The search covers 11 crystals that contain scandium. The goal is a band gap of 1.0 eV within 0.1 eV, calculated for each candidate in turn with LDA (VWN) in FLEUR MaX-R8.1. Before these calculations, another method, PBEsol, relaxed the structures.

The mean atomic mass is known for all candidates and appears in the following table.

| candidate | mean atomic mass (u) |
|---|---|
| ScRh (CsCl type) | 73.93 |
| Sc2O3 (R-3) | 27.58 |
| LuScInN3 (I4mm) | 62.79 |
| ScInN2 (I4_1/amd) | 46.95 |
| ScAl5N6 (C2/m) | 21.99 |
| ScNbO4 (P-4m2) | 33.64 |
| ScNi (CsCl type) | 51.82 |
| Sc2InN3 (Immm) | 41.13 |
| ScPd3 (Cu3Au type) | 91.05 |
| ScTaAl2 (Pmn2_1) | 69.97 |
| ScRu (CsCl type) | 73.01 |

For crystals that contain scandium, previous calculations show that mean atomic mass and band gap mostly move in opposite directions. A higher mean atomic mass thus points to a smaller band gap, and we choose accordingly. The search begins with ScNi. The calculation yields a band gap of 0.0 eV. To raise the value, you take ScNbO4, with a lower mean atomic mass (33.64 u), and obtain 1.8 eV. A straight line through the two latest results reaches the target at a mean atomic mass of about 41.72 u. The best match left is Sc2InN3 (41.13 u), and it yields 1.0 eV. The value is close enough to 1.0 eV, so this crystal is the answer.